I want the biaxial strain in the (001) plane at which the strain normal to the plane of CdGeP2 (I-42d) reaches -0.53 %, within 0.10 %. I calculate it with LDA in VASP 6.6.1. I can only run the calculation at -1, -0.5, +0.5 and +1 %.

Starting point -1 %. Result: 1.17 %. I need to correct a value that is too high. Given that a crystal that is stretched in a plane usually gets thinner across it, the setting to try is -0.5 %. It yields 0.59 %. A straight line through the last two runs reaches the target at about +0.47 %. The nearest setting available is +0.5 %, which gives -0.58 %. This result is within the tolerance, so no further runs are needed.